## Searching over the biaxial strain in the (100) plane for a wanted strain normal to the plane of Si2GeO6 (C222)

This search concerns Si2GeO6 (C222). We want its strain normal to the plane to come to −0.9 %, within 0.2 %, by choosing the biaxial strain in the (100) plane. Each setting is calculated with rigid-ion Morse in LAMMPS. Settings in between cannot be run. The allowed settings are -2, -1, +1 and +2 %.

The first run is at +2 %. It gives −2.0 %. Our value is too low. It is known that a crystal that is stretched in a plane usually gets thinner across it. This points to +1 % as the next setting. With +1 %, the value is −1.0 %. This result matches −0.9 % within the tolerance. So the search is complete.